The question is at which strain along [0001] under uniaxial stress the density of TiNbAlC (P-6m2) reaches 5.333 g/cm³, within 0.005 g/cm³. Calculations with PBEsol in VASP provide the answer. Only the settings 0, +1, +2 and +3 % can be examined, as the runs are restricted to these values.

The first calculation, at 0 %, gives 5.366 g/cm³. It is known that stretching a crystal usually lowers its density. As the result so far was too high, the search continued with +2 %, yielding 5.304 g/cm³. A linear estimate based on the two most recent runs places the target near +1.1 %, so the next calculation is made at +1 %, the closest available setting. It yields 5.335 g/cm³. This lies within the tolerance, and the search ended there.